Using VASP with HSE06, the band gap was computed candidate by candidate to find which of 10 crystals of three elements comes to 3.05 eV within 0.10 eV. The mean atomic mass is already known for every candidate and is listed below.

| candidate | mean atomic mass (u) |
|---|---|
| ZrHfO4 (I4_1/a) | 56 |
| MgHgTe2 (I-42d) | 120 |
| TaZn2N3 (Cmc2_1) | 59 |
| Mg2SeS (P-4m2) | 40 |
| CdSnO3 (R3c) | 56 |
| YGaO3 (cubic perovskite) | 41 |
| LiPbBr3 (cubic perovskite) | 91 |
| ZrSnO4 (I-4m2) | 46 |
| KGaS2 (I-42d) | 43 |
| Ca2MgO3 (P-3m1) | 25 |

The choice of candidates was guided by earlier results for crystals of three elements, in which those with a higher mean atomic mass mostly show a smaller band gap. The search opens with YGaO3, whose band gap comes out at 4.29 eV. As the value is above the target, TaZn2N3 is chosen next for its higher mean atomic mass of 59 u, and it gives 3.59 eV. The value lies above the target. The search therefore moves to LiPbBr3, whose mean atomic mass of 91 u is higher, and obtains 2.12 eV. Based on the results so far and the rule guiding the search, the sought crystal should have a mean atomic mass between 59 u and 91 u. None of the untried candidates falls in this interval, so the search ended without a match after three runs. The closest result was that of TaZn2N3, at 3.59 eV.